## Worked example: tuning the volume per atom of YRh2 (cubic Laves) through the biaxial strain in the (001) plane

Using VASP 6.6.1 and PBEsol, we search for the biaxial strain in the (001) plane at which YRh2 (cubic Laves) reaches a volume per atom of 16.954 Å³ within 0.020 Å³. Calculations are available only at the following settings: -2.25, -1.5, -0.75 and 0 %.

To start, we try 0 %, which gives 17.166 Å³.

The value so far is too high. Because stretching a crystal usually gives it more volume, the next setting should lie on the side this indicates, so we try −1.5 %. It gives 16.943 Å³. That value lies close enough to the target of 16.954 Å³, and the search stops after two runs.